The question is which strain along [0001] under uniaxial stress gives Ti (P6/mmm) a density of 4.662 g/cm³, within 0.004 g/cm³. Runs at several settings with r2SCAN in GPAW answer it. For reference, the available settings are -1.5, -0.75, 0, +0.75 and +1.5 %, and no others.

We begin at +0.75 %, which gives 4.652 g/cm³.

It is known that stretching a crystal usually lowers its density. With the current value too low, the next setting to try is 0 %, which yields 4.674 g/cm³.

The search stops here with no setting found. The target of 4.662 g/cm³ falls between the results for the neighbouring settings 0 % and +0.75 %, but both miss the tolerance. The closest result is 4.652 g/cm³, for +0.75 %. Between them, a straight line reaches the target at about +0.41 %.